# Screening crystals that contain selenium by volume per atom

The goal is a crystal with a volume per atom of 31.18 Å³, within 0.40 Å³. The candidates are 15 crystals that contain selenium. We compute them one after another with PBEsol in the unnamed code.

The mean atomic mass is already known for every candidate, as listed below.

| candidate | mean atomic mass (u) |
|---|---|
| Na2Al2SeS3 (C2) | 34.4 |
| Sn2Pb4Te3Se3 (Cm) | 140.5 |
| ZnHg3Te2SeS (Cm) | 129.2 |
| Be4CdSe2S3 (R3m) | 40.3 |
| MgCdSe2 (P-3m1) | 73.7 |
| Ca3GeSe4 (Pmmm) | 63.6 |
| MgCd5Se3S3 (P3m1) | 76.6 |
| Pb2TeSe (Pmmm) | 155.2 |
| Hg6Se5S (P3m1) | 135.9 |
| Ca2SeS (P-6m2) | 47.8 |
| Ag4Se3 (R-3m) | 95.5 |
| SnSe (rock salt) | 98.8 |
| MgZn3Se4 (Cm) | 67.0 |
| CaMg5Se6 (Cm) | 53.0 |
| La2SeNF (C2/m) | 78.0 |

The choice of candidates follows a trend in earlier results for crystals that contain selenium. There, a higher mean atomic mass mostly comes with a larger volume per atom. We compute La2SeNF first and obtain 21.44 Å³. The result is too low. We therefore pick a crystal with a higher mean atomic mass: Pb2TeSe, at 155.2 u. It gives 30.93 Å³. It matches 31.18 Å³ within the tolerance. The search ends after two runs.